We wish to determine the share of In replaced by Al for which Ga3InSeS3 (P3m1) has a band gap of 1.068 eV, allowing a tolerance of 0.030 eV. Each trial is a calculation with LDA, carried out in CP2K 2026.2. All structures entered the calculations in the form obtained from an earlier relaxation with PBE+D3(BJ). The search is restricted to the settings at which runs can be performed, namely 0, 33.3, 66.7 and 100 %.

Starting at 100 %, we obtain 1.273 eV. The first run was made at the extreme setting, and the value obtained is too high. Only settings on one side remain, so 33.3 % is taken next. It gives 0.992 eV. A straight line through the last two runs reaches the target at about 51 %. The nearest available setting is 66.7 %, which gives 1.137 eV. Between the neighbouring settings 33.3 % and 66.7 % the result passes through the target value 1.068 eV, but neither setting brings it within the tolerance. The best available choice is 66.7 %, which gives 1.137 eV. A linear estimate between the two results places the target near 51 %.